**Adjusting pressure to reach a target density in MgTe (zinc blende)**

Calculations with PBE in the unnamed plane-wave code are used to find at which pressure the density of MgTe (zinc blende) equals 3.68 g/cm³, within 0.04 g/cm³. Calculations are available only at -2, -1, 0, 0.9, 2.1, 9, 15, 22.5 and 30 GPa.

At -1 GPa, the first calculation gives 3.54 g/cm³.

So far the value is too low. It is known that pressure raises the density, and this points to 9 GPa as the next setting. The calculation there gives 4.39 g/cm³.

On a straight line through the last two runs, the target falls at roughly 0.65 GPa. The next run is therefore at 0.9 GPa, which gives 3.75 g/cm³.

A linear estimate from the two latest runs gives about 0.01 GPa. Running at 0 GPa, the closest available setting, yields 3.66 g/cm³.

Since the value is now within the tolerance, no further runs are needed. The search took four runs in all.

The runs are listed here in the order in which they were made.

```json
[
  {"pressure (GPa)": -1, "density (g/cm³)": 3.54},
  {"pressure (GPa)": 9, "density (g/cm³)": 4.39},
  {"pressure (GPa)": 0.9, "density (g/cm³)": 3.75},
  {"pressure (GPa)": 0, "density (g/cm³)": 3.66}
]
```